The goal is a band gap of 0.96 eV for Al3AsP2 (P3m1), within 0.02 eV. We change the biaxial strain in the (0001) plane and calculate the band gap with PW91, using ABINIT 10.8.3. You can run the calculation at -3.6, -2.4, -1.2 and 0 %, but at no other setting.

The first run is at −2.4 %. It gives 1.14 eV. Too high. With only one run, the direction is unknown. So we try 0 % next and get 1.40 eV. From the last two runs, a straight line points to about −4.1 %. We use −3.6 %, the nearest available setting. The result is 0.97 eV. That meets the target of 0.96 eV. No more runs are needed.